## Finding the share of Zr replaced by Hf that gives Zr2Si2SeS (P4mm) a chosen bulk modulus

The bulk modulus of Zr2Si2SeS (P4mm) depends on the share of Zr replaced by Hf. We look for the share of Zr replaced by Hf that gives 120.11 GPa, within 0.50 GPa. For this we run PET-OMAD-S calculations in UPET. Settings in between cannot be run. The allowed settings are 0, 25, 50, 75 and 100 %.

The first setting tried is 75 %. It yields 125.28 GPa. This value is too high. One run does not show which way to go. So we make a second run at 100 %. It gives 127.68 GPa. The last two runs give a linear estimate of about 21 %. The nearest available setting is 25 %. There we get 120.01 GPa. The result agrees with 120.11 GPa within the tolerance. The search ends after three runs.